# Matching a required volume per atom among crystals of space group Cm that contain phosphorus

The search is for a crystal among 10 crystals of space group Cm that contain phosphorus whose volume per atom is 24.3 Å³, within 0.3 Å³. Candidates are calculated one at a time with PBEsol in VASP.

Below, each candidate is listed with its mean atomic mass, which is already known.

| candidate | mean atomic mass (u) |
|---|---|
| Al4B2As5P | 44.6 |
| Al3InSb2AsP | 68.1 |
| AlIn4P5 | 64.1 |
| Ga12BiSb4AsP6 | 74.7 |
| GaIn5As3P3 | 80.1 |
| Al2B2SbP3 | 36.3 |
| Al2GaInSb2AsP | 73.5 |
| AlGa2InP4 | 50.6 |
| Ga3InSbP3 | 67.3 |
| Al4GaP5 | 33.3 |

Previous results for crystals of space group Cm that contain phosphorus show mean atomic mass and volume per atom rising mostly together, those with a higher mean atomic mass having a larger volume per atom. This guides the selection.

The first candidate is AlGa2InP4, whose volume per atom comes out as 21.4 Å³. Too low a result calls for a higher mean atomic mass. The choice falls on AlIn4P5, whose mean atomic mass is 64.1 u, and it gives 24.3 Å³. It is thus the crystal that was looked for.